## Identification of a crystal with the required lattice parameter a among crystals of the Cu3Au type

Sought is the crystal among 13 crystals of the Cu3Au type with a lattice parameter a of 3.92 Å, within 0.05 Å. The lattice parameter a is calculated one candidate at a time with LDA in GPAW. The mean atomic mass, already known for each candidate, is listed below.

```
candidate  mean atomic mass (u)
TiPd3                        92
ZnAg3                        97
ScGa3                        64
BaBi3                       191
RuW3                        163
TaCo3                        89
LaSn3                       124
Cu3Pt                        96
MnPt3                       160
MnPd3                        94
Pd3Pt                       129
MnNi3                        58
Pt3Ru                       172
```

Earlier results for crystals of the Cu3Au type show that those with a higher mean atomic mass mostly have a larger lattice parameter a. This is used to guide the choice of candidates.

1. A lattice parameter a of 3.56 Å is obtained for TaCo3, the first candidate.
2. This is too low, so a crystal with a higher mean atomic mass is taken next: LaSn3, with 124 u. It gives 4.69 Å.
3. A linear estimate from the last two results places the target near a mean atomic mass of 100 u. The closest remaining candidate, ZnAg3 at 97 u, yields 3.95 Å.

This crystal is therefore the one that was sought, and the search ends.